The aim was to find the biaxial strain in the (11-20) plane at which Ga2O3 (R-3c) attained a density of 6.072 g/cm³ within 0.005 g/cm³. Calculations were performed with GFN1-xTB in tblite. Only the settings -1.5, -1, -0.5 and 0 % were available for the calculations.

We started at 0 % and obtained 5.974 g/cm³. The result was too low, so the next setting was taken on the side indicated by the relation that stretching a crystal usually lowers its density. -0.5 % was then calculated, giving 6.006 g/cm³. A linear estimate based on the last two runs gave about -1.53 %, and the next calculation was made at the nearest setting, -1.5 %. It gave 6.071 g/cm³. This met the target of 6.072 g/cm³ within the tolerance, completing the search after three runs.